## Search over biaxial strain in the (001) plane for a target minimum direct gap in LuScTa2O8 (C2)

Calculations with r2SCAN+rVV10 in the unnamed code were run to find the biaxial strain in the (001) plane that brought the minimum direct gap of LuScTa2O8 (C2) to 4.35 eV within 0.01 eV. All calculations used structures previously relaxed at the PBE level. The calculations could be set up at -3, -2, -1 and 0 % and at no other settings.

The starting point was 0 %. The result was 4.41 eV.
Since the first run was already at the limit of the range and gave too high a value, the remaining settings all lay in one direction. −1 % was selected next. Result: 4.39 eV.
A straight-line estimate through the last two results gave roughly −3.0 %. Rounded to the nearest available setting, −3 %, this yielded 4.29 eV.
A linear estimate from the last two results put the target at about −1.8 %. The run was made at −2 %, the closest setting, and gave 4.35 eV.
This was within the tolerance, and the search ended after four runs.